Calculations with PBEsol, carried out in VASP, were used to determine the biaxial strain in the (001) plane at which the strain normal to the plane of PtIrGe2 (Pmn2_1) equals 1.917 % within 0.200 %. The search is restricted to the computed settings, namely -1.6, -0.8, +0.8 and +1.6 %.

At +1.6 %, the initial calculation yields -1.685 %. As a crystal that is stretched in a plane usually gets thinner across it, and the value obtained so far was too low, the search continued with +0.8 %. The result was -0.855 %.

A linear estimate from the last two results places the target near -1.87 %. The closest setting, -1.6 %, gives 1.788 %. The result is close enough to 1.917 %, so no further runs are needed. The search took three runs.